At what pressure does the minimum direct gap of ZnCdO2 (I4_1/amd) reach 1.850 eV, within 0.020 eV? Calculations with r2SCAN in VASP answer this. The choice of settings is fixed. Calculations can be done at 0, 2.5, 5 and 10 GPa, and at no other values.

The search begins at 10 GPa, with a result of 2.134 eV. The first run used the setting at one end of the range. Its result was too high. Only settings on one side remain, so 5 GPa comes next. It gives 1.940 eV. The linear estimate from the last two runs is 2.7 GPa. Nearest to that is 2.5 GPa, which gives 1.836 eV. Close enough. The target of 1.850 eV is reached, and the search ends after three runs.